## Which biaxial strain in the (001) plane brings TiPtGe (half-Heusler) to the set mean nearest-neighbour distance

Target: a mean nearest-neighbour distance of 2.569 Å for TiPtGe (half-Heusler), within 0.001 Å, to be reached by adjusting the biaxial strain in the (001) plane. Runs use PBEsol in GPAW. Possible settings: -0.8, 0, +0.8 and +1.6 % only.

At 0 % the result is 2.564 Å. Next run: +0.8 %, chosen because the value is too low and stretching a crystal usually moves its atoms apart. It gives 2.569 Å. This is within the tolerance, so the search ends.